### Tuning the density of GaIn3Te2Se2 (P3m1) by strain along [1-100] under uniaxial stress

For GaIn3Te2Se2 (P3m1), we look for the strain along [1-100] under uniaxial stress that gives a density of 5.656 g/cm³ within 0.009 g/cm³. The density is calculated with PBE+D3(BJ), using the unnamed code. Runs can be done at -4.5, -3, -1.5 and 0 %, and at no other setting.

Starting at 0 %, the calculation gives 5.558 g/cm³.
The next run uses -3 % and gives 5.639 g/cm³. This choice follows from two facts: the value so far is too low, and stretching a crystal usually lowers its density.
The target is not yet reached, but the direction is correct. The next setting is -4.5 %, which gives 5.683 g/cm³.
No available setting meets the tolerance. The settings -4.5 % and -3 % are neighbours, and the target of 5.656 g/cm³ falls between their results. Of these, -3 % comes closest, with 5.639 g/cm³. Linear interpolation between them places the target at about -3.6 %.